Goal: the pressure at which GeC (wurtzite) has a volume per atom of 11.59 Å³, within 0.01 Å³. Calculations with r2SCAN+D3(BJ) in GPAW. Settings other than 0, 1.5, 3 and 4.5 GPa cannot be run.

Beginning at 0 GPa: 11.84 Å³. Value too high. Because pressure lowers the volume per atom, the search moves to 1.5 GPa. Result: 11.75 Å³.

A straight line through the last two results points to about 4.2 GPa. 4.5 GPa is the nearest setting and gives 11.59 Å³. That meets the target of 11.59 Å³ within tolerance after three runs. Search complete.